Suppose a band gap of 3.167 eV is required, within 0.200 eV. Which of 14 crystals of space group R32 provides it? We calculate candidates one at a time, using GPAW 26.7.0 with PBE. The crystal structures used here had previously been relaxed with PBEsol. The candidates, with their known mean atomic mass, are:

\begin{tabular}{lr}
\hline
candidate & mean atomic mass (u) \\
\hline
Na2NbNO6 & 24.9 \\
SrTi2B2O7 & 26.4 \\
ZnSiO3 & 28.3 \\
MgTiO3 & 24.0 \\
LiTa2AgO6 & 57.3 \\
Na2TaNO6 & 33.7 \\
V2In3As3 & 83.9 \\
Au5Sn & 183.9 \\
CsBe2BO3F2 & 27.5 \\
RbLiTa2O6 & 55.0 \\
Fe2Co & 56.9 \\
KBe2BO3F2 & 17.1 \\
RbBe2BO3F2 & 22.3 \\
KLiBi2O6 & 56.0 \\
\hline
\end{tabular}

For crystals of space group R32, a higher mean atomic mass mostly goes with a smaller band gap, as earlier results show. We use this to choose.

For KLiBi2O6, the first candidate, the result is 0.280 eV. As the value falls short of the target, the next candidate should have a lower mean atomic mass. This is KBe2BO3F2, at 17.1 u, which gives 6.279 eV. From a linear estimate, the target corresponds to a mean atomic mass near 37.3 u. The closest remaining crystal is Na2TaNO6, at 33.7 u, and its result is 1.351 eV. By a straight line through the two latest results, the target lies near a mean atomic mass of 27.6 u. Trying CsBe2BO3F2 (27.5 u) gives 6.198 eV. To bring the result down, the search picks a crystal with a higher mean atomic mass: ZnSiO3 (28.3 u). It gives 3.276 eV. Here we have found the crystal in question, and no further run is needed.